Search for W2MoSi5Ge (Cm): at what biaxial strain in the (001) plane is the volume per atom equal to 13.588 Å³, within 0.020 Å³? Each run is a PET-OMAD-S calculation in UPET. Runs are available only at -0.75, 0, +0.75 and +1.5 %.

At -0.75 %, the first run gives 13.435 Å³. The value so far is too low. Since stretching a crystal usually gives it more volume, the next setting is 0 %. It gives 13.593 Å³. This meets the target of 13.588 Å³. No further runs. For exactly 13.588 Å³, interpolation between runs gives about -0.024 %.